We look among 14 indium-doped crystals for a maximum gap near the Fermi level of 3.19 eV, within 0.10 eV. The maximum gap near the Fermi level is computed for a single candidate at a time, using PBEsol in VASP 6.6.1. Past calculations have worked out the distance to the site's neighbours for each of these crystals. The table below collects them.

| candidate | crystal structure | defect | mean distance to neighbours (Å) |
|---|---|---|---|
| ZnAg2SnTe4 | I-4 | In-doped, cell of 32 atoms | 2.80 |
| Sc3AlN4 | I4/mmm | In-doped, cell of 32 atoms | 2.31 |
| Mg2SiO4 | spinel | In-doped, cell of 28 atoms | 2.02 |
| Zn2Sn3O8 | P6_3mc | In-doped, cell of 26 atoms | 2.21 |
| SiC | wurtzite | In-doped, cell of 36 atoms | 2.13 |
| BAs | zinc blende | In-doped, cell of 54 atoms | 2.40 |
| CdS | zinc blende | In-doped, cell of 32 atoms | 2.52 |
| BaTiO3 | R3m | In-doped, cell of 35 atoms | 2.14 |
| Hf3Si3N8 | R3 | In-doped, cell of 28 atoms | 2.20 |
| Si3GeO8 | Pmmm | In-doped, cell of 48 atoms | 2.05 |
| Si2GeN4 | Cc | In-doped, cell of 28 atoms | 2.06 |
| ZnCdSiO4 | I2_12_12_1 | In-doped, cell of 28 atoms | 2.05 |
| AlGaB2N4 | Cm | In-doped, cell of 32 atoms | 2.01 |
| TiSn3S8 | R-3m | In-doped, cell of 24 atoms | 2.62 |

For indium-doped crystals, earlier results point one way. When the distance to the site's neighbours is larger, the maximum gap near the Fermi level is mostly smaller. That helps decide which candidate to try.

In-doped ZnAg2SnTe4 comes first. It gives 0.20 eV. That falls short. Next is In-doped Hf3Si3N8, whose distance to the site's neighbours is smaller at 2.20 Å. The calculation yields 1.66 eV. The result is below the target. We turn to a crystal with a smaller distance to the site's neighbours: In-doped AlGaB2N4, at 2.01 Å. Its result is 3.24 eV. That is close enough to 3.19 eV. The search among the crystals ends here.